**Search among crystals that contain tin for a given bulk modulus**

Target: a bulk modulus of 40 GPa, within 4 GPa. Candidates: 8 crystals that contain tin. Method: MACE-MPA-0+D3(BJ) in MACE 0.3.16, one candidate at a time. Earlier calculations provide the mean nearest-neighbour distance for all candidates, as listed here.

| candidate | structure | mean nearest-neighbour distance (Å) |
|---|---|---|
| ZnCdSnO4 | Pmma | 2.045 |
| PtSn3Se3S5 | Pm | 2.540 |
| MgZnSnO4 | Pmc2_1 | 1.972 |
| Sc2ZnSnO6 | P-6m2 | 2.024 |
| HfPtSnS6 | Cm | 2.467 |
| ZrSn2Se3S3 | Cm | 2.606 |
| Mg4ZrSnO8 | P2/m | 2.043 |
| Sn4S7O | P1 | 2.376 |

The choice follows a trend seen in earlier results for crystals that contain tin. When the mean nearest-neighbour distance is larger, the bulk modulus is mostly lower.

The first candidate is ZrSn2Se3S3. Its bulk modulus comes out as 30 GPa.

Below the target, so we move to a smaller mean nearest-neighbour distance. PtSn3Se3S5 has 2.540 Å and gives 41 GPa.

This crystal meets the target of 40 GPa. The search ends here.